We look for the pressure that brings the mean nearest-neighbour distance of RuSe2 (Pa-3) to 2.4786 Å within 0.0020 Å, calculating with PBEsol in SIESTA. Calculations are available only at the following settings: 0, 1.5, 3, 4.5 and 6 GPa.

Starting at 0 GPa, the result is 2.4871 Å. The value so far is too high. Since pressure usually brings the atoms closer together, the next run moves to 1.5 GPa, which gives 2.4791 Å. This value satisfies the tolerance, so the protocol stops at this point.